We used GPAW with PBEsol to work out which biaxial strain in the (001) plane gave Ga2O3 (C2/m) a band gap of 2.213 eV, allowing 0.020 eV either way. Only the settings -1.2, 0, +1.2 and +2.4 % are admissible for the calculations.

We started at 0 % and got 2.112 eV. Since the result was too low and one run said nothing about the direction, the next run went at +2.4 %. It came out at 1.760 eV. A straight line through the last two runs reached the target at about -0.7 %. The nearest setting available was -1.2 %, and it gave 2.224 eV. That was within the tolerance, so we stopped there.